The aim here is to find the share of B replaced by C at which Nb3B2 (P4/mbm) has a density of 8.352 g/cm³, within 0.030 g/cm³. The calculations use PET-OMAD-S in UPET. The available runs cover 0, 25, 50, 75 and 100 %, and nothing in between or beyond.

The search begins at 0 %, with a result of 8.013 g/cm³.

At the end of the range, the first run gave a value that is too low. That leaves settings on one side only. Next is 25 %, which gives 8.190 g/cm³.

From the last two runs, a linear estimate gives roughly 48 %. The next run is at 50 %, the nearest available, and gives 8.364 g/cm³.

That is within the tolerance, so the search stops here.

For reference, this is the full set of runs, in the order in which we made them.

| share replaced (%) | density (g/cm³) |
|---|---|
| 0 | 8.013 |
| 25 | 8.190 |
| 50 | 8.364 |